This search looks for a crystal with a volume per atom of 11.24 Å³, within 0.30 Å³, among 10 crystals of space group Cm. Each candidate in turn gets an r2SCAN calculation in the unnamed plane-wave code.

The following table gives the mean atomic mass of the candidates, known before the search.

| candidate | mean atomic mass (u) |
|---|---|
| Ga4PN3 | 43.99 |
| AlB3P4 | 22.91 |
| Ga4P3N | 48.23 |
| AlN | 20.49 |
| TiSi3O8 | 21.68 |
| GaN | 41.87 |
| Zn7BeO8 | 37.17 |
| GaInN2 | 53.14 |
| GaAl3N4 | 25.84 |
| Ga3BAs4 | 64.96 |

Among crystals of space group Cm, a higher mean atomic mass mostly goes with a larger volume per atom, according to earlier results. The search uses this to choose among the candidates. The search begins with GaAl3N4. Its volume per atom comes out at 10.66 Å³. This is too low, so the next candidate has a higher mean atomic mass: Zn7BeO8, at 37.17 u. It gives 11.07 Å³. The search therefore ends with this crystal as the one sought.